Task: find which of 14 crystals that contain cadmium had a band gap of 0.64 eV, within 0.08 eV. The band gap was calculated with PW91 in PySCF, one candidate at a time. Before these runs, the structures had been relaxed using PBEsol. Candidates, with their mean atomic mass already known:

| candidate | mean atomic mass (u) |
|---|---|
| CdHgS2 (P3m1) | 94.28 |
| Mg3Cd (Cu3Au type) | 46.33 |
| Cs2CdSnBr5Cl (Amm2) | 93.19 |
| CdSiCS (P3m1) | 46.14 |
| CdAs2O6 (P-31m) | 39.81 |
| HgCdSe2 (P3m1) | 117.74 |
| CdHgTeS (R3m) | 118.16 |
| CdS (zinc blende) | 72.23 |
| ZnCdGe2O6 (R3) | 41.90 |
| ZnCdSi2O6 (R3) | 33.00 |
| CdCoO3 (cubic perovskite) | 43.87 |
| CdZnS2 (P3m1) | 60.48 |
| CdAs (Pbca) | 93.67 |
| CdPbSe2 (R-3m) | 119.39 |

Among crystals that contain cadmium, a higher mean atomic mass had mostly gone with a smaller band gap in earlier results. The search was steered by this. First candidate: CdAs. Its band gap came out as 0.15 eV. The last result was below the target. Next was CdS, chosen for its lower mean atomic mass of 72.23 u, and it gave 1.13 eV. The last two results, joined by a straight line, placed the target near a mean atomic mass of 82.95 u. The nearest candidate left, Cs2CdSnBr5Cl at 93.19 u, was run next and gave 0.63 eV. The value fell within the tolerance, so the search ended with this crystal.